Here is the search for a formation energy of -0.356 eV/atom, within 0.070 eV/atom, among 10 crystals that contain zinc. Each candidate was calculated in turn with PBE+D3 in SIESTA.

The table below collects the volume per atom of the candidates from earlier calculations.

| candidate | volume per atom (Å³) |
|---|---|
| ZnHg4Te5 (I-4m2) | 34.7 |
| MgZnSe2 (Cm) | 24.9 |
| Zn4Si2GeSnN8 (P1) | 11.6 |
| ZnCdSe2 (P-4m2) | 25.3 |
| MgZnSiO4 (Imma) | 9.8 |
| MgZnCd2S4 (P222_1) | 23.2 |
| Na2ZnSiO4 (C222_1) | 12.7 |
| Mg5ZnS6 (P4/mmm) | 17.6 |
| MgZn2PbTe4 (P-4m2) | 33.8 |
| MgZnSe2 (R3m) | 24.8 |

Earlier results for crystals that contain zinc show that those with a larger volume per atom mostly have a higher formation energy as well, so I used that to guide the choice.

1. I started with MgZnSe2 (Cm), which gave -0.955 eV/atom.
2. To bring the value up, I chose MgZn2PbTe4, with a larger volume per atom of 33.8 Å³, and it gave -0.366 eV/atom.

That puts it within the tolerance, so I stopped the search with this crystal.